### The strain along [100] under uniaxial stress at which Ga3AsP2 (P-4m2) reaches a chosen band gap

We look for the strain along [100] under uniaxial stress that brings the band gap of Ga3AsP2 (P-4m2) to 1.251 eV, allowing a deviation of 0.010 eV. Each run uses PBEsol in SIESTA. We are restricted to runs at 0, +0.75, +1.5 and +2.25 %.

We start at 0 %. The result is 1.320 eV.

Next comes +0.75 %, which gives 1.249 eV. It is chosen because the first run, made at the extreme setting, gave a value that was too high, so only settings on the opposite side are left to try. The search is therefore complete after two runs, with the result within the tolerance.